Which share of B replaced by Ga brings the distance to the site's neighbours of Fe2B (I4/mcm) to 2.3268 Å, give or take 0.0040 Å? The calculations below, done with BEEF-vdW in VASP, settle it. Settings other than 0, 6.25, 12.5 and 25 % could not be run, so only those values are covered.

Starting at 25 %, the result is 2.3444 Å. With the first run at the end of the range already too high, the search could only move one way. Running 6.25 % gave 2.3146 Å.

From a linear estimate through the last two runs, the target should be near 13.9 %. The closest available setting, 12.5 %, gives 2.3255 Å. With 2.3255 Å, the run at 12.5 % meets the target, and the search ends after three runs.

The full list of runs, kept in the order they were carried out, is below.

\begin{tabular}{lr}
\hline
share replaced (\%) & mean distance to neighbours (Å) \\
\hline
25 & 2.3444 \\
6.25 & 2.3146 \\
12.5 & 2.3255 \\
\hline
\end{tabular}